Using PBEsol in Quantum ESPRESSO 7.5, we look for the biaxial strain in the (0001) plane that brings the strain normal to the plane of ZrMoP (P-62m) to −0.95 %, allowing a tolerance of 0.10 %. It should be kept in mind that the calculations were restricted to -1.6, -0.8, +0.8 and +1.6 %.

The search opens with a run at +0.8 %, which gives −0.61 %. The current value is too high, and the physics offers a clear guide here: a crystal that is stretched in a plane usually gets thinner across it. Following this, the search turns to +1.6 %, where the value is −1.19 %. It is not possible to reach −0.95 % within the tolerance with the available settings. The two neighbouring settings +0.8 % and +1.6 % give results on either side of it, the closer being +1.6 % at −1.19 %. Taking a straight line between them, the target would correspond to about +1.27 %.